Aim of this series: the biaxial strain in the (0001) plane giving ScAuGe (P6_3mc) a volume per atom of 18.193 Å³ within 0.040 Å³, found from runs with AM05 in VASP 6.6.1. We could run the calculations at -4.5, -3, -1.5 and 0 %, and at no other settings.

Started at -4.5 %. Result: 17.316 Å³. Result too low. Because stretching a crystal usually gives it more volume, the search moved to -3 %, which returned 17.565 Å³. Fitting a straight line to the last two runs gave about +0.8 %. The closest setting on hand, 0 %, was run next and gave 18.182 Å³. The search ended here, since the result was inside the tolerance. Total: three runs.